A crystal with a target mean nearest-neighbour distance from a set of crystals that contain lead

One candidate at a time, r2SCAN calculations in VASP give the mean nearest-neighbour distance of 14 crystals that contain lead, until one reaches 2.6515 Å within 0.0500 Å.

The table lists the known mean atomic mass of every candidate.

| candidate | mean atomic mass (u) |
|---|---|
| ZrTiPb2O6 (Pmm2) | 64.95 |
| SnPbF4 (C222_1) | 66.98 |
| Ta2PbBi2O9 (I4/mmm) | 80.79 |
| SnPb2Se3 (I4/mmm) | 128.34 |
| Zn4PbTe4Se (R3m) | 105.81 |
| Si4GeSnPbC5 (Cm) | 47.58 |
| Pb8SeS7 (P2/m) | 122.56 |
| CaZr2PbO6 (P4/mmm) | 52.57 |
| KPb2 (cubic Laves) | 151.17 |
| ZrTiPb2O6 (R3m) | 64.95 |
| ScNbPb2O6 (Amm2) | 64.83 |
| HfSi2PbO8 (Imm2) | 47.49 |
| PbSbS2 (P6_3/mmc) | 98.27 |
| Pb4Te2SeS (P4/mmm) | 149.38 |

Earlier results for crystals that contain lead show that those with a higher mean atomic mass mostly have a larger mean nearest-neighbour distance, which guides the choice.

First, SnPb2Se3 is calculated: 3.0339 Å.

The result is too high. Next is Zn4PbTe4Se, whose mean atomic mass is lower (105.81 u), giving 2.6392 Å.

This crystal satisfies the target within tolerance and is the one sought.